Finding the strain along [100] under uniaxial stress at which Ag12Sn3Sb (Pmm2) attains a chosen volume per atom

This section concerns the strain along [100] under uniaxial stress needed for the volume per atom of Ag12Sn3Sb (Pmm2) to reach 18.103 Å³, within a tolerance of 0.008 Å³. I ran PBEsol calculations in VASP at successive settings. Calculations can be carried out only at the following settings: -4.5, -3, -1.5 and 0 %.

I began at 0 % and obtained 18.268 Å³. The value obtained so far was too high. Since stretching a crystal usually gives it more volume, I chose −3 % as the next setting, which gave 18.149 Å³. The last two runs, joined by a straight line, point to about −4.2 %. At −4.5 %, the closest available setting, I obtained 18.107 Å³. The result agrees with the target within the tolerance, and the search was complete after three runs.

The table below lists all the runs described above in the order in which I carried them out.

| strain (%) | volume per atom (Å³) |
|---|---|
| 0 | 18.268 |
| −3 | 18.149 |
| −4.5 | 18.107 |